Here I looked for the biaxial strain in the (0001) plane that gives SrCa2As2 (P-3m1) a static permittivity of 14.00, allowing a deviation of 0.07. All runs used PBEsol in Quantum ESPRESSO. One thing to be aware of is that the setting cannot be varied freely. Runs are possible at -2.4, -1.2, 0, +1.2 and +2.4 % and at no other values.

Starting at 0 %, the value is 14.57. That lies above the target, and from one run there is no way to know the right direction. So I checked -2.4 %, and it gives 13.98. That is within the tolerance, so the search stops here. To hit 14.00 exactly, interpolation between the runs suggests a setting near -2.32 %.